The question is which of 14 films that contain arsenic has a density of states near the Fermi level of 1.02 states/eV per atom, within 0.03 states/eV per atom. The density of states near the Fermi level is calculated with PBEsol in GPAW, one candidate at a time. For each candidate, the mean nearest-neighbour distance had already been calculated. These values are as follows.

```
candidate          crystal structure                    film  mean nearest-neighbour distance (Å)
LaCo2As2(101)                 I4/mmm                  11.2 Å                                 2.41
Co2AsP(010)                   Pmn2_1                   5.2 Å                                 2.25
CaPd2As2(100)                 I4/mmm                   8.6 Å                                 2.57
GaMoAs(100)                     I4mm                   8.2 Å                                 2.61
CaCoAgAs2(100)                 I-4m2                   4.1 Å                                 2.43
YAs(001)                           –  12 Å, Y at the surface                                 2.84
W3Si4As2(101)                      –  9 Å, As at the surface                                 2.58
Li2AlGa2As(11-20)               P3m1                   8.5 Å                                 2.62
ScTaGa2As2(110)                 F222                   4.4 Å                                 2.55
TaNb3AsP3(010)                    Cm                   6.7 Å                                 2.46
BaPd2As2(100)                 I4/mmm                   4.5 Å                                 2.59
LiSn2As2(11-20)                 R-3m                   8.0 Å                                 2.66
Mn2As(100)                    P4/nmm                   5.3 Å                                 2.41
TaSiAs(0001)                       –  9 Å, As at the surface                                 2.59
```

For films that contain arsenic, earlier calculations indicate that the density of states near the Fermi level is mostly lower where the mean nearest-neighbour distance is larger. The search made use of this.

The initial candidate, GaMoAs(100), has a calculated density of states near the Fermi level of 0.63 states/eV per atom. The result lies below the target, and the search moves to a smaller mean nearest-neighbour distance. For LaCo2As2(101) (2.41 Å) the calculation yields 0.63 states/eV per atom. As the value is below the target, Co2AsP(010) is chosen next for its smaller mean nearest-neighbour distance of 2.25 Å, and it gives 1.00 states/eV per atom. Its result meets the target of 1.02 states/eV per atom within the tolerance, which identifies it as the crystal sought.